Among 10 films that contain tellurium, find one with an ionisation energy of 5.08 eV to within 0.03 eV. Each candidate needs its own PBE calculation in Quantum ESPRESSO. We start from known values. Earlier calculations give the band gap listed here for each candidate.

```
candidate,crystal structure,film,band gap (eV)
Si5Te2S8(110),–,"10 Å, Te at the surface",1.6
BeTe(11-20),wurtzite,12.0 Å,2.3
Zn5TeSeS3(100),Imm2,6.0 Å,1.4
AgInTe2(11-20),R3m,9.3 Å,0.6
ZnCd2Te2S(010),Cm,4.4 Å,2.1
SrCdGeTe4(100),P-42m,12.6 Å,0.6
BiSb3Te4S2(010),Cm,6.3 Å,0.2
Cd3TeS2(11-20),P-3m1,4.0 Å,2.0
ZnHg4Te5(100),I-4m2,7.0 Å,0.8
InCuTe2(11-20),P3m1,4.4 Å,1.1
```

Among films that contain tellurium, a larger band gap mostly goes with a higher ionisation energy. We use this to choose the next candidate.

ZnCd2Te2S(010) comes first. Its ionisation energy is 5.59 eV. That is too high. So we pick a crystal with a smaller band gap: InCuTe2(11-20), whose band gap is 1.1 eV. It gives 4.89 eV. The last two results, joined by a straight line, point to a band gap of roughly 1.4 eV. Next: Zn5TeSeS3(100) (1.4 eV), result 5.15 eV. No match, then. The band gap of the wanted crystal ought to lie between 1.1 eV and 1.4 eV. That follows from the results and from the rule that guided the search. Yet none of the remaining candidates has a band gap in that range. The best result was for Zn5TeSeS3(100): 5.15 eV.